At which strain along [001] under uniaxial stress does the uniaxial stress of Al5Ni2CuRu2 (P2/m) reach -2.0 GPa, within 0.4 GPa? Calculations with PET-OMat-S in UPET answer this. Runs are possible only at -2.4, -1.2, +1.2 and +2.4 %.

The search starts at +2.4 % with a result of 4.0 GPa. The value is too high, and more stretching needs more tensile stress. The next setting is therefore +1.2 %, with a result of 2.1 GPa. From a straight line through the last two results, the target lies near -1.4 %. At -1.2 %, the closest available setting, the result is -2.1 GPa. The tolerance is met, which completes the search after three runs.